**Finding the biaxial strain in the (001) plane that gives GeSn (Fmmm) its target density**

The question for GeSn (Fmmm) is at which biaxial strain in the (001) plane its density reaches 6.443 g/cm³, within 0.002 g/cm³. We are answering it with PBE calculations in the unnamed plane-wave code. We can carry out the calculations at 0, +1.5, +3 and +4.5 %, and at no other settings.

First up is the run at 0 %, which gives 6.582 g/cm³. So far the result is too high. Since stretching a crystal usually lowers its density, we moved to +3 % next, and that gave 6.447 g/cm³. That step went the right way but not far enough, so we moved on to +4.5 %. It gives 6.437 g/cm³. This search finds no suitable setting. The results for +3 % and +4.5 %, which are neighbours, enclose 6.443 g/cm³ without either falling inside the tolerance. +3 % gets closest, with 6.447 g/cm³, and a linear interpolation suggests about +3.6 % would be needed.

The runs above are summed up in the table that follows, in the order we ran them.

| strain (%) | density (g/cm³) |
|---|---|
| 0 | 6.582 |
| 3 | 6.447 |
| 4.5 | 6.437 |